**Biaxial strain in the (0001) plane as a control parameter for the volume per atom of CoNi2Si6 (P-3m1)**

This section determines which biaxial strain in the (0001) plane brings the volume per atom of CoNi2Si6 (P-3m1) to 13.072 Å³ within 0.020 Å³, using PBE in VASP 6.6.1. Calculations are available only at -0.5, 0, +0.5 and +1 %.

The initial run is made at 0 % and gives 13.107 Å³. It is known that stretching a crystal usually gives it more volume. Given a result that is too high, the search continued with -0.5 %, which gave 13.012 Å³. No available setting meets the tolerance. The results for -0.5 % and 0 %, which are neighbours, bracket the target of 13.072 Å³ without reaching it. Of the two, 0 % comes closest at 13.107 Å³. Linear interpolation places the target at about -0.18 %.